Screening crystals of two elements for a set volume per atom

Here we ask which of 13 crystals of two elements comes within 0.60 Å³ of a volume per atom of 23.98 Å³. Calculations with LDA+U in VASP 6.6.1 are run for one candidate after another. For every candidate, the mean atomic mass is known in advance and listed below.

```
candidate,structure,mean atomic mass (u)
GdP,rock salt,94
MgIn3,Cu3Au type,92
TiO2,I4_1/amd,27
CdS,wurtzite,72
ZrO2,I4_1/amd,41
VCl2,CdI2 type,41
GdSb,rock salt,140
GdIn3,Cu3Au type,125
GdAs,rock salt,116
CdO,rock salt,64
GdBi,rock salt,183
MoO3,P6/mmm,36
CdO,wurtzite,64
```

Earlier results show that, for crystals of two elements, the volume per atom is mostly larger where the mean atomic mass is higher. This is the rule we use to pick candidates.

Our first calculation is for GdBi, with a result of 30.50 Å³. The result is above the target. We therefore move to a lower mean atomic mass and try GdSb (140 u), which gives 28.75 Å³. Too high. The next candidate should have a lower mean atomic mass, so we pick GdP, with 94 u, and get 22.30 Å³. A linear estimate from the last two results suggests a mean atomic mass of roughly 106 u. GdAs, with 116 u, is the nearest candidate left, and its result is 24.00 Å³. This is the crystal that meets the target, found after four runs.